**Searching among crystals that contain arsenic for a given effective electron mass**

To find which of 9 crystals that contain arsenic has an effective electron mass of 0.121 mₑ within 0.006 mₑ, candidates are calculated one at a time with mBJ in VASP 6.6.1. The calculations start from structures that had already been relaxed with PBE.

The following values of band gap come from earlier calculations on the candidates.

```
candidate            band gap (eV)
PbAs2S4 (Pnma)                1.24
In4As3P (I-42m)               0.59
Al2Ga4As3P3 (Cm)              1.84
Al2InSbAs2 (Imm2)             0.98
Ga4SbAs2P (Pm)                0.55
Al6SbAs4P (R3)                2.16
Al8Bi2Sb3As3 (Fmm2)           1.13
In3As2P (I-4m2)               0.65
Al4SbAs3 (Amm2)               1.44
```

For crystals that contain arsenic, earlier results suggest that the effective electron mass is mostly larger where the band gap is larger. The choice of candidates follows this trend. The search starts with Al4SbAs3, whose effective electron mass comes out as 0.177 mₑ. Too high, so Al8Bi2Sb3As3 is tried next, with a smaller band gap of 1.13 eV. Its result is 0.118 mₑ. This crystal is the one that was looked for, so the search ends after two runs.